**Progress on adjusting strain along [111] under uniaxial stress to bring the band gap of BP (zinc blende) to a target value**

We want to find the strain along [111] under uniaxial stress at which the band gap of BP (zinc blende) comes to 1.09 eV, to within 0.01 eV, using PBE calculations in FLEUR. Before these calculations, the structures had already been relaxed with PBEsol. The available settings are -1.5, -1, -0.5 and 0 %, and any answer must come from this list.

A first run at 0 % yields 1.23 eV. The first run already used the setting at the end of the range, and its value came out too high. Only settings on one side remain, so the next run used -0.5 %, which gave 1.19 eV. Taking a straight line through the last two runs, we expect the target near -1.75 %. The run at -1.5 %, the nearest setting available, gives 1.09 eV. The value is within the tolerance, and we stopped the search at this point, after three runs in total.